**Density of Si2GeC5 (Cm) as a function of strain along [100] under uniaxial stress**

For Si2GeC5 (Cm), we searched for the strain along [100] under uniaxial stress at which the density equals 4.086 g/cm³ to within 0.006 g/cm³, using r2SCAN as implemented in GPAW. The setting can take only the values -2, -1, 0, +1 and +2 %, and no other values were available for the calculations.

Starting at -2 %, we obtain 4.183 g/cm³. At this point the value is too high. It is known that stretching a crystal usually lowers its density. Following this, we chose 0 %, which gives 4.118 g/cm³. A straight line through the last two runs reaches the target at about +1.0 %. The nearest available setting is +1 %, which gives 4.086 g/cm³. This value is close enough to the target of 4.086 g/cm³, and no further runs are needed.